We looked for a band gap of 0.49 eV, within 0.06 eV, among 9 crystals of space group Pm that contain chlorine. One candidate at a time was calculated with r2SCAN+rVV10 in VASP. The geometries come from an earlier relaxation with PBE+D3(BJ).

The following table lists the mean atomic mass, which is known for every candidate.

```
candidate    mean atomic mass (u)
ZrHfP2Cl2                    67.1
ZrPtP2Cl2                    69.9
VBiAs2Cl2                    80.1
W4As3Te2Cl3                 110.1
LuVAs2Cl2                    74.4
ScVAs2Cl2                    52.8
HfTiBrN2Cl                   61.6
TaInAs2Cl2                   86.1
LaVAs2Cl2                    68.4
```

Earlier results for crystals of space group Pm that contain chlorine show that those with a higher mean atomic mass mostly have a smaller band gap. This trend guides the choice of candidates.

The first candidate was TaInAs2Cl2, with a band gap of 0.00 eV.

The last result fell short of the target. We therefore moved to a lower mean atomic mass and calculated ZrPtP2Cl2 (69.9 u), obtaining 0.20 eV.

With the result below the target, we turned to HfTiBrN2Cl, whose mean atomic mass of 61.6 u is lower. It yielded 1.45 eV.

A straight line through the last two results puts the target at a mean atomic mass of about 68.0 u. Of the remaining candidates, LaVAs2Cl2 comes nearest, at 68.4 u, and it gave 0.50 eV.

It is therefore the crystal that was looked for. The search required four runs.